At which pressure does the volume per atom of Ir2Si (P6_3/mmc) come to 12.8 Å³, to within 0.1 Å³? Calculations with PBEsol in VASP are used to answer this. Calculations are available only at the following settings: 0, 5, 10 and 20 GPa.

A first calculation at 10 GPa returns 13.1 Å³. So far the result is too high. It is known that pressure lowers the volume per atom. The search therefore moves to 20 GPa, which yields 12.8 Å³. With this result inside the tolerance, the search is complete after two runs.